Goal: a mean nearest-neighbour distance of 1.954 Å for Mg2Zn3O5 (R3m), within 0.001 Å, by adjusting the biaxial strain in the (10-10) plane. Calculations: PBEsol, VASP. The only settings available for runs are -3, -2, -1 and 0 %.

First run: 0 %, result 1.970 Å. The result so far is too high. Since stretching a crystal usually moves its atoms apart, I moved to -1 %, which gives 1.963 Å. By a straight line through the two latest results the target lies at about -2.3 %. At -2 %, the closest available, I get 1.958 Å. The linear estimate from the last two points is about -2.8 %. I ran the closest available setting, -3 %, and got 1.952 Å. The two neighbouring settings -3 % and -2 % enclose the target of 1.954 Å, but both results miss it by more than the tolerance. The best I have is -3 %, which gives 1.952 Å. By linear interpolation, the target would sit at about -2.7 %.